We want the band gap of CdHg3SeS3 (Amm2) to come to 0.277 eV, give or take 0.100 eV, and we look for the share of Hg replaced by Mg that does this. Each run is a PBEsol calculation in VASP 6.6.1. Keep in mind that runs are possible only at 0, 33.3, 66.7 and 100 %.

We begin with 0 %, which gives 0.000 eV. With the first run at one end of the range giving too low a value, the search can only continue toward the other end. The next step is 66.7 %, which yields 1.117 eV.

Between 0 % and 66.7 % the result crosses the target, so we go to 33.3 % and obtain 0.241 eV. This matches the target of 0.277 eV within the tolerance, so the search stops after three runs.